# The biaxial strain in the (001) plane at which FeCoNiPt (Pmmm) reaches the wanted strain normal to the plane

You wanted to know what biaxial strain in the (001) plane brings the strain normal to the plane of FeCoNiPt (Pmmm) to 1.210 %, give or take 0.100 %. I ran EAM calculations in LAMMPS to find out. The set-up only allows runs at -1, -0.5, +0.5 and +1 %, so I can't check any intermediate values.

To begin with I did a run at −0.5 % and got 0.751 %. Because a crystal that is stretched in a plane usually gets thinner across it, a value that is too low tells you which side of the range to search. I therefore went to −1 % and got 1.486 %. None of the available settings gets within the tolerance. The target of 1.210 % sits between the results for −1 % and −0.5 %, adjacent settings, and the better of them is −1 % with 1.486 %. A linear interpolation suggests the target would be reached at about −0.81 %.